The question addressed is at which biaxial strain in the (001) plane the minimum direct gap of Ge4Se3S (Pm) comes to 0.973 eV, within 0.010 eV. It is answered with vdW-DF-cx calculations in Quantum ESPRESSO. Structural relaxation had been carried out separately, with rev-vdW-DF2, prior to these calculations. Only the settings -1, -0.5, 0, +0.5 and +1 % are available for runs.

At +0.5 %, a value of 1.025 eV is obtained in the first run. The value lies above the target. To establish the direction, a further run is made at -0.5 %, which gives 0.898 eV.

From a straight line through the two most recent results, the target is expected near +0.09 %. At 0 %, the closest available setting, 0.972 eV is obtained. This lies within the tolerance of the target, and the search is stopped here.